# Selection of crystals of the CdI2 type by minimum optical phonon frequency

Which of 10 crystals of the CdI2 type has a minimum optical phonon frequency of 83.5 cm⁻¹, within a tolerance of 6.0 cm⁻¹? To answer this, the minimum optical phonon frequency is computed for each candidate in turn with r2SCAN+rVV10 in VASP.

The table below lists the mean nearest-neighbour distance of every candidate, taken from earlier calculations.

```
candidate  mean nearest-neighbour distance (Å)
CdI2                                      3.00
TiS2                                      2.42
MgI2                                      2.92
ZrS2                                      2.57
NiTe2                                     2.58
SnS2                                      2.57
PdTe2                                     2.72
TaS2                                      2.47
PtS2                                      2.39
HfS2                                      2.54
```

Prior results for crystals of the CdI2 type suggest that the minimum optical phonon frequency is mostly lower where the mean nearest-neighbour distance is larger, and the search makes use of this relation. The first calculation concerns CdI2 and yields a minimum optical phonon frequency of 57.6 cm⁻¹. This result is too low, so a crystal with a smaller mean nearest-neighbour distance is taken next: MgI2, whose mean nearest-neighbour distance is 2.92 Å. It gives 66.6 cm⁻¹. According to a straight line through the two most recent results, the target corresponds to a mean nearest-neighbour distance of about 2.77 Å. The candidate closest to this value is PdTe2, with 2.72 Å, and it produces 72.5 cm⁻¹. Since the value falls short of the target, the search turns to a crystal with a smaller mean nearest-neighbour distance, namely NiTe2 (2.58 Å). The result is 80.6 cm⁻¹. The target is reached with NiTe2, at 80.6 cm⁻¹, after four runs in total.